A volume per atom of 5.53 Å³, within 0.02 Å³, is targeted for C (diamond) by varying the biaxial strain in the (001) plane. All runs were made in Quantum ESPRESSO 7.5 with PBE+D3(BJ). The available settings are limited to -2, -1, 0, +1 and +2 %.

The first run, at 0 %, gives 5.63 Å³.

The value so far is too high. Since stretching a crystal usually gives it more volume, the next run uses -1 %, which gives 5.53 Å³.

This falls within the tolerance, so the search is complete after two runs.